Finding the pressure that sets the density of RuMoN (I-4m2)

The goal is a density of 10.100 g/cm³ for RuMoN (I-4m2), within 0.020 g/cm³. We vary the pressure and calculate with r2SCAN in the unnamed code. Calculations are available only at 0, 4, 8 and 12 GPa.

The first run, at 0 GPa, gives 9.957 g/cm³. Because pressure raises the density, a result that is too low points to 8 GPa. That setting gives 10.237 g/cm³.

The last two runs suggest, by a straight line, about 4.1 GPa. The closest setting we can use is 4 GPa. It yields 10.103 g/cm³. The target is reached within the tolerance. In total, three runs were made.